# Finding the strain along [010] under uniaxial stress that gives Cd3Br2Cl2F2 (Fmmm) the wanted volume per atom

Using PBEsol in the unnamed code, we look for the strain along [010] under uniaxial stress at which Cd3Br2Cl2F2 (Fmmm) has a volume per atom of 28.355 Å³, give or take 0.020 Å³. Calculations are only available at the following settings: -1, 0, +1 and +2 %.

The starting point is 0 %, with a result of 28.057 Å³.

With the value too low at this point, the physics helps: stretching a crystal usually gives it more volume. Following that, the next setting is +1 %, which gave 28.202 Å³.

From a straight line through the two latest points, the target should lie near +2.1 %. At +2 %, the nearest available setting, we get 28.353 Å³.

That falls within the tolerance, which finishes the search after three runs.